The aim was to find the biaxial strain in the (001) plane at which the mean nearest-neighbour distance of BaCdSb2 (I4/mmm) reached 3.154 Å, within 0.003 Å. Each run was an r2SCAN calculation in VASP. The calculations could be set up only at the following settings: -4.5, -3, -1.5 and 0 %.

The first calculation was done at 0 % and gave 3.178 Å.

The value so far was too high. Since stretching a crystal usually moves its atoms apart, the next run used -3 %, which gave 3.133 Å.

A linear estimate from the last two runs put the target at about -1.6 %, so the next run was at -1.5 %, the closest setting available. It gave 3.156 Å.

This met the target within the tolerance. In all, three runs were made.

The runs described above are collected in the table below, in the order in which they were performed.

\begin{tabular}{lr}
\hline
strain (\%) & mean nearest-neighbour distance (Å) \\
\hline
0 & 3.178 \\
-3 & 3.133 \\
-1.5 & 3.156 \\
\hline
\end{tabular}